To establish the biaxial strain in the (0001) plane at which the band gap of MoTeSe (P-6m2) equaled 0.279 eV to within 0.040 eV, a series of GLLB-SC calculations was run in GPAW 26.7.0. The geometries were taken from an earlier relaxation with rev-vdW-DF2. Only the settings 0, +1.2, +2.4 and +3.6 % were available for the calculations.

At 0 %, the initial run resulted in 0.651 eV. With the first result too high at an end of the available range, all remaining candidates lay on a single side. +1.2 % was tried next and gave 0.595 eV. Since the last change was in the correct direction but too small, we continued to +2.4 % and obtained 0.416 eV. A straight line through the last two runs reached the target at about +3.3 %. The nearest available setting, +3.6 %, gave 0.193 eV. The results for +2.4 % and +3.6 %, adjacent among the available settings, enclosed the target of 0.279 eV, but both missed the tolerance. With 0.193 eV, +3.6 % was the closer of the two. A linear estimate between them located the target near +3.1 %.